At what biaxial strain in the (0001) plane does WSeS (P6_3mc) reach a volume per atom of 19.588 Å³, within 0.060 Å³? I worked it out with r2SCAN+D3(BJ) calculations in GPAW. Keep in mind that I can only compute at -1, 0, +1 and +2 %.

First I tried −1 %. That gives 18.815 Å³. The current value is too low. I went to +1 % because stretching a crystal usually gives it more volume, and that run returned 19.430 Å³. Right direction, not far enough. Going on to +2 % gives 19.742 Å³. Neither +1 % nor +2 % is within the tolerance, although 19.588 Å³ lies between their results and there is no setting in between. +2 % is the closest, giving 19.742 Å³. Linear interpolation gives about +1.5 % for the target.